Which of 16 crystals of space group P6_3/mmc has a density of 9.92 g/cm³, within 0.40 g/cm³? The density was calculated for one candidate at a time with SCAN in GPAW. Each candidate is listed below together with its known mean atomic mass.

| candidate | mean atomic mass (u) |
|---|---|
| TaGe | 126.79 |
| Li3P | 12.95 |
| AlAgO2 | 41.71 |
| ScP | 37.97 |
| RbF | 52.23 |
| Li3Bi | 57.45 |
| Na3P | 24.99 |
| HfP | 104.73 |
| Si | 28.09 |
| Li3Sb | 35.65 |
| ZrP | 61.10 |
| TaC | 96.48 |
| Pd | 106.42 |
| AlCuO2 | 30.63 |
| ScN | 29.48 |
| Li3As | 23.94 |

For crystals of space group P6_3/mmc, earlier results indicate that the density is mostly higher where the mean atomic mass is higher. The choice of candidates follows this tendency. A first calculation on ScN yields 3.67 g/cm³. The value lies below the target. HfP, whose mean atomic mass is higher at 104.73 u, is therefore calculated next and gives 9.81 g/cm³. This is the crystal that was looked for, and the search concludes after two runs.